This search looked among 11 crystals that contain antimony for one with an effective hole mass of 2.424 mₑ, within 0.090 mₑ, calculating one candidate after another with PBE+D3(BJ) in GPAW. The candidates, with their band gap from earlier calculations, were as follows.

| candidate | band gap (eV) |
|---|---|
| BiSbBr6 (C2) | 2.284 |
| NbSbCl8 (Cmmm) | 0.780 |
| Ca4SbI5 (I4/mmm) | 1.766 |
| Bi3SbS4Br4 (Pm) | 1.740 |
| TiSb2H2O6 (P-3m1) | 2.365 |
| Sb2AsPS6 (Cm) | 1.196 |
| SbAsF6 (Pm) | 4.711 |
| SnSb2O6 (R3) | 1.343 |
| Al3Sb2As (Imm2) | 1.054 |
| Al3Ga3Sb3As2P (P31m) | 0.315 |
| Sb8Te3Se2S7 (Pm) | 0.541 |

Previous results for crystals that contain antimony indicated that the effective hole mass mostly rose with the band gap, those with a larger band gap having a larger effective hole mass. The search followed this. The search began with NbSbCl8, which gave 0.765 mₑ. Being too low, the result pointed to a larger band gap. TiSb2H2O6 (2.365 eV) was calculated next and gave 2.435 mₑ. This was the crystal that was sought, and the search stopped after two runs.